**A survey of crystals that contain cadmium for a chosen bulk modulus**

Which of 11 crystals that contain cadmium has a bulk modulus of 159.62 GPa, within 5.00 GPa? To find out, the bulk modulus is calculated for one candidate at a time with MACE-MPA-0 in MACE. Earlier calculations give the formation energy of each candidate, and these values are listed in the table below.

```
candidate            formation energy (eV/atom)
Mn5CdSe6 (C2/m)                         -0.3997
NaCdAgSiS4 (I-4)                        -0.6731
TiCdN2 (I-42d)                          -0.7015
Cd4TeSeS2 (C2/m)                        -0.4290
MgZn2CdO4 (Cm)                          -1.7379
CaCd5O6 (P-62m)                         -1.4684
In2Cd3O6 (R3m)                          -1.3810
ZrCdO3 (R3c)                            -2.5507
Cd4SiGeSn2O12 (R-3)                     -1.6397
CdSnS3 (R-3)                            -0.4067
ZnCdHgTe3 (P3m1)                        -0.3749
```

Earlier results for crystals that contain cadmium show that those with a higher formation energy mostly have a lower bulk modulus. This trend guides the choice of which candidate to try next.

The first candidate is CdSnS3, and its bulk modulus comes out as 62.26 GPa.

Since the value lies below the target, we turn to a crystal with a lower formation energy, namely MgZn2CdO4 with -1.7379 eV/atom, and obtain 106.50 GPa.

Because the last value is too low, the next candidate should have a lower formation energy. ZrCdO3, at -2.5507 eV/atom, is chosen and yields 159.40 GPa.

With that, the search is over, since this crystal matches the target within the tolerance after three runs.